PBEsol calculations with Quantum ESPRESSO locate the pressure giving Ca5Se4O (I4/mmm) a minimum direct gap of 1.396 eV (tolerance 0.010 eV). The accessible settings are restricted to 0, 2, 4 and 8 GPa.

The run at 0 GPa returns 1.656 eV. An end setting was tried first, and its result exceeded the target. Settings on one side are left, so 4 GPa is run next, yielding 1.535 eV. From a straight line through the last two points, the target lies near 8.6 GPa. The run at 8 GPa, closest to it, yields 1.398 eV. This meets the target of 1.396 eV within tolerance, ending the search after three runs.